## Setting the volume per atom of Ga2InP3 (Cm) by varying the strain along [100] under uniaxial stress

We search for the strain along [100] under uniaxial stress at which the volume per atom of Ga2InP3 (Cm) equals 21.926 Å³ within 0.010 Å³, using PBEsol in VASP 6.6.1. Runs can only be done at 0, +0.75, +1.5 and +2.25 %. Nothing in between is available.

The search begins at 0 %, with a result of 21.759 Å³. We know that stretching a crystal usually gives it more volume. With the value so far too low, the next setting to try is +0.75 %. It gives 21.840 Å³.

A straight line through the last two runs reaches the target at about +1.55 %. The nearest available setting is +1.5 %, which gives 21.919 Å³. The target of 21.926 Å³ is met within the tolerance, and the search finishes after three runs.